Which of these 9 films with (0001) faces has a maximum atomic spin moment of 3.104 μB, within 0.080 μB? I calculate the maximum atomic spin moment one candidate at a time, with PBEsol in GPAW. Known mean nearest-neighbour distances of the candidates, from earlier calculations:

| candidate | crystal structure | film | mean nearest-neighbour distance (Å) |
|---|---|---|---|
| Mn3Sn(0001) | P6_3/mmc | 6.4 Å | 2.53 |
| TaVGe4(0001) | – | 9 Å, V at the surface | 2.57 |
| Fe3Ge(0001) | P6_3/mmc | 8.3 Å | 2.47 |
| Co3Ni2(0001) | – | 10 Å, Ni at the surface | 2.43 |
| TaAl2Cu2(0001) | – | 10 Å, Ta at the surface | 2.48 |
| FeRu(0001) | – | 8 Å, Fe at the surface | 2.54 |
| CrSn2(0001) | P6_222 | 12.4 Å | 2.81 |
| VWSi4(0001) | – | 9 Å, V at the surface | 2.49 |
| Cr2CN(0001) | P-3m1 | 8.1 Å | 1.89 |

Previous results for films with (0001) faces link mean nearest-neighbour distance and maximum atomic spin moment. Those with a larger mean nearest-neighbour distance mostly have a larger maximum atomic spin moment, and I choose on that basis. VWSi4(0001) comes first. It gives 0.698 μB. That is below the target. Next is CrSn2(0001), with a larger mean nearest-neighbour distance of 2.81 Å. Result: 3.155 μB. This crystal fits, which ends the search.